I looked for the pressure at which MnHO2 (P2_1/c) has a volume per atom of 8.16 Å³, allowing 0.04 Å³ either way, using r2SCAN in VASP 6.6.1. Only the settings 0, 4, 8 and 16 GPa can be run, and no values in between.

The first run, at 0 GPa, gave 8.40 Å³.
It is known that pressure lowers the volume per atom. As the value was too high, the next run used 8 GPa, and the result was 7.91 Å³.
A linear estimate based on the last two runs gives about 3.9 GPa, so I took the nearest available setting, 4 GPa. It gave 8.13 Å³.
As this is within the tolerance, no further runs were needed. The search took three runs in total.